## A crystal with a prescribed density from among crystals that contain terbium

Among 12 crystals that contain terbium, I looked for one with a density of 4.68 g/cm³ within 0.20 g/cm³, calculating the density with PBEsol in the unnamed code for one candidate at a time. The mean atomic mass of each candidate is already known and is listed in the table below.

| candidate | mean atomic mass (u) |
|---|---|
| LaTbFe4 (F-43m) | 87 |
| LaTbCo4 (F-43m) | 89 |
| LaTbFe2Co2 (Imm2) | 88 |
| TbYZn4 (P6/mmm) | 85 |
| TbYAl8 (Imm2) | 46 |
| TbYZr2Cu4Ru4 (P3m1) | 91 |
| TbCuAs2 (P4/nmm) | 93 |
| TbNiSb (half-Heusler) | 113 |
| TbYAl4 (P6/mmm) | 59 |
| TbInCu (P-62m) | 112 |
| TbAl4 (Imma) | 53 |
| LaTbFeCo3 (R3m) | 88 |

Within crystals that contain terbium, earlier calculations show that the density mostly rises together with the mean atomic mass, such that a higher mean atomic mass means a higher density. The search followed this trend.

I began with LaTbFe2Co2 and found a density of 9.67 g/cm³.

That is too high. Moving to a lower mean atomic mass, I calculated TbYAl8, whose mean atomic mass is 46 u, and found 4.15 g/cm³.

A linear estimate from the last two results places the target near a mean atomic mass of 50 u. The nearest remaining candidate is TbAl4, with 53 u, which gave 4.81 g/cm³.

This agrees with 4.68 g/cm³ within the tolerance, so no further candidates needed to be examined.